Finding the pressure that gives K (bcc) a chosen elastic constant C12

The target is an elastic constant C12 of 15 GPa for K (bcc), with a tolerance of 1 GPa. Runs with PET-OMAD-S in UPET 0.3.1 are made at different values of the pressure until it is met. The accessible settings are limited to 0, 2, 4 and 6 GPa.

The first setting tried is 0 GPa. It gives 6 GPa. The first run used an extreme setting, and its value was too low. Only settings on one side therefore remain. The next run uses 4 GPa. It gives 15 GPa. This lies within the tolerance of the target, and the search ends.